The aim is to find the biaxial strain in the (001) plane at which the minimum optical phonon frequency of GeSnO4 (Cmmm) reaches 114 cm⁻¹, to within 1 cm⁻¹. This is determined from calculations with PBEsol in GPAW. Runs can be carried out at 0, +1, +2 and +3 %, and nowhere in between.

At +1 %, the first calculation gives 121 cm⁻¹. Too high, but with only one point the direction is unclear. A second run at 0 % gives 114 cm⁻¹. That is close enough to the target of 114 cm⁻¹, and the search stops after two runs.